The task is to find, among 15 crystals that contain selenium, a crystal with a density of 2.84 g/cm³, to within 0.09 g/cm³, calculating one candidate at a time with MACE-MPA-0+D3(BJ) in MACE.

Each candidate's mean atomic mass is already available, as listed here:

```
candidate          mean atomic mass (u)
Sn4Se3S5 (Cm)                     72.67
Cd4Te2SeS (Cm)                   101.98
Mo2TeSe2S (P3m1)                  84.92
MgCd3Se2S2 (Pm)                   72.95
Mo2SeS3 (C2/m)                    61.18
GaTlSeS (P3m1)                    96.28
SiSeS (Ima2)                      46.37
Y2CdSe4 (spinel)                  86.59
Bi4Se3S3 (C2/m)                  116.90
YHSe (P-6m2)                      56.30
InSb3Te3Se3 (Cm)                 109.98
Ga2In2Te2SeS (Cm)                 91.91
AsSe (P-3m1)                      76.95
GaInSe2 (Pmn2_1)                  85.62
HfSnSe4 (P3m1)                   102.18
```

We lean on earlier results for crystals that contain selenium here, which show that those with a higher mean atomic mass mostly also have a higher density.

1. The first candidate is YHSe, with a density of 5.71 g/cm³.
2. The result is too high, so a crystal with a lower mean atomic mass comes next: SiSeS, with a mean atomic mass of 46.37 u. It gives 2.90 g/cm³.

That settles it: this crystal is the one we were looking for.